Among 9 crystals of space group Ama2 that contain selenium, the search is for a crystal with a shear modulus of 13 GPa, allowing 1 GPa. Each candidate's shear modulus is computed in turn with PET-OMat-S in UPET.

For each candidate, the formation energy is already known from previous calculations:

```
candidate      formation energy (eV/atom)
CdAg2SnSe4                        -0.2829
CuAgHgGeSe4                       -0.1640
BeCu2SnSe4                        -0.3441
In2CuAgSe4                        -0.3931
Zn4TeSe2S                         -0.6508
GaCuSiSe4                         -0.4050
CdAg2SnTe2Se2                     -0.2288
TiZnCu2Se2S2                      -0.6080
Ag2HgGeTe3Se                      -0.1322
```

Earlier results for crystals of space group Ama2 that contain selenium show that those with a higher formation energy mostly have a lower shear modulus, and this guides the choice among the candidates. The search starts with In2CuAgSe4, which gives 15 GPa. Since the value is too high, the next candidate should have a higher formation energy. BeCu2SnSe4, with -0.3441 eV/atom, gives 19 GPa. With BeCu2SnSe4, the value moved in the wrong direction, a reminder that the formation energy is only a rough guide. The search proceeds. With the value above the target, CuAgHgGeSe4 is chosen for its higher formation energy of -0.1640 eV/atom. Its result is 13 GPa. This is the crystal the search was meant to find, and it took three runs to reach it.